Finding the biaxial strain in the (0001) plane that gives Ga2InN3 (P3m1) a target mean nearest-neighbour distance

Using PBEsol in VASP 6.6.1, we looked for the biaxial strain in the (0001) plane at which the mean nearest-neighbour distance of Ga2InN3 (P3m1) equals 1.9938 Å to within 0.0008 Å. Only the settings 0, +1, +2 and +3 % are available for runs, so the search is limited to these.

The first run, at 0 %, gives 1.9822 Å. Our current value is too low. Physics points the way here: stretching a crystal usually moves its atoms apart. Following that, we moved to +1 % and obtained 1.9867 Å. Fitting a straight line through the two most recent results gives about +2.6 %, and the nearest setting, +3 %, yields 1.9954 Å. Since the results at +1 % and +3 % bracket the target, we try +2 %, which lies between them, and get 1.9912 Å. No available setting gives a result within the tolerance. The target, 1.9938 Å, falls between what +2 % and +3 % produce, and these two are neighbours in the range. Of them, +3 % comes closest at 1.9954 Å. Interpolating linearly between the two results puts the target at roughly +2.6 %.